Question: which strain along [11-20] under uniaxial stress brings the density of ZrTa5C6 (P-3m1) to 12.840 g/cm³, within 0.010 g/cm³? We use PET-OMat-S calculations in UPET to find out. Only the settings -1, 0, +1 and +2 % can be used for the runs.

The first run is at +1 %. It gives 12.807 g/cm³. So far the result is too low. We use a known fact here: stretching a crystal usually lowers its density. This points to −1 %, which gives 12.930 g/cm³. We draw a straight line through the last two results. It meets the target at about +0.5 %. We run at 0 %, the closest setting we have, and get 12.869 g/cm³. We stop here. The target of 12.840 g/cm³ lies between the values from 0 % and +1 %, and no setting lies between them. Both values are outside the tolerance. 0 % comes closest with 12.869 g/cm³. Interpolation gives an estimate of about +0.5 %.